Films that contain hafnium: identification of a crystal with a specified ionisation energy

The search covers 13 films that contain hafnium, with the aim of finding an ionisation energy of 4.30 eV (tolerance 0.10 eV). Candidates were calculated one after another with PBEsol in VASP.

The table below lists the band gap of each candidate as known from earlier calculations.

```
candidate         crystal structure                    film  band gap (eV)
Zr3Hf2O10(110)                    –  7 Å, Hf at the surface          3.446
Hf3TiO8(001)                   Immm                  10.1 Å          1.520
Cs2HfCl6(111)                 Fm-3m                  11.9 Å          4.206
Hf3Sn3S10O2(110)                  –   8 Å, O at the surface          0.792
Hf2SN2(11-20)              P6_3/mmc                   7.1 Å          1.788
HfTa2O6(11-20)                P-3m1                   7.2 Å          0.269
CaHfO2F2(11-20)                 R3m                   5.5 Å          4.591
HfTiO4(010)                      Pc                   4.7 Å          3.812
HfMoO5(100)                  Pmn2_1                   5.7 Å          2.312
HfSi2C3(110)                 Cmc2_1                   5.0 Å          1.081
HfSnS4(110)                       –   8 Å, S at the surface          0.900
Hf3Sn3Se4O8(010)                  –  7 Å, Se at the surface          0.531
Sr2ZrHfO6(100)                 I4/m                   8.6 Å          3.693
```

For films that contain hafnium, earlier results indicate that the ionisation energy tends to be higher when the band gap is larger. This was used to select the next candidate. The first candidate is Cs2HfCl6(111), with an ionisation energy of 6.82 eV. This is above the target, so a crystal with a smaller band gap was chosen next: Hf3Sn3S10O2(110), whose band gap is 0.792 eV. It gives 5.91 eV. Too high. Moving to a smaller band gap, the next candidate is HfTa2O6(11-20) (0.269 eV), which yields 4.25 eV. The result matches the target of 4.30 eV within the tolerance, so this is the crystal sought.